For CoSbS (P2_13), find the biaxial strain in the (001) plane that gives a maximum zone-centre phonon frequency without LO shift of 349.0 cm⁻¹, to within 2.0 cm⁻¹. You compute each setting with MACE-MPA-0+D3(BJ) in MACE. You can run the calculation only at -2.4, -1.6, -0.8 and 0 %.

You start at 0 % and obtain 328.6 cm⁻¹. The first value is too low, and the setting behind it already lies at the edge of the range. The remaining candidates all lie on one side, and -1.6 % comes next. It yields 349.7 cm⁻¹. The value is within the tolerance, and the search ends after two runs. If you interpolate between the runs, you get about -1.547 % for exactly 349.0 cm⁻¹.